Which of the films with (110) faces has the wanted ionisation energy

This entry looks for an ionisation energy of 6.150 eV, to within 0.100 eV, among 9 films with (110) faces, calculating one candidate at a time with PBE0@PBE in GPAW. Relaxation of the structures was done separately, with r2SCAN, ahead of these runs. The table below collects the band gap of each candidate, known from previous calculations.

<table>
<tr><th>candidate</th><th>crystal structure</th><th>film</th><th>band gap (eV)</th></tr>
<tr><td>SiO2(110)</td><td>C222_1</td><td>13.0 Å</td><td>4.5</td></tr>
<tr><td>Na3BrCl2(110)</td><td>I4/mmm</td><td>11.4 Å</td><td>6.7</td></tr>
<tr><td>SiGe(110)</td><td>zinc blende</td><td>5.9 Å, H-capped</td><td>2.8</td></tr>
<tr><td>GaN(110)</td><td>zinc blende</td><td>9.5 Å</td><td>3.4</td></tr>
<tr><td>Al3As2P(110)</td><td>–</td><td>12 Å, P at the surface</td><td>2.3</td></tr>
<tr><td>AlAs(110)</td><td>zinc blende</td><td>8.0 Å</td><td>2.5</td></tr>
<tr><td>AgGaS2(110)</td><td>I-42d</td><td>6.1 Å</td><td>3.8</td></tr>
<tr><td>SnC(110)</td><td>zinc blende</td><td>5.3 Å, H-capped</td><td>3.8</td></tr>
<tr><td>LaSO(110)</td><td>Cmce</td><td>8.1 Å</td><td>3.7</td></tr>
</table>

Among films with (110) faces, a larger band gap has mostly gone with a higher ionisation energy in earlier results, so the choice is made with that in mind.

1. A first calculation on GaN(110) returns 6.931 eV.
2. The result lies above the target, so the search moves to a smaller band gap. AlAs(110), at 2.5 eV, gives 6.150 eV.

Close enough to 6.150 eV. This crystal is the one, found after two runs.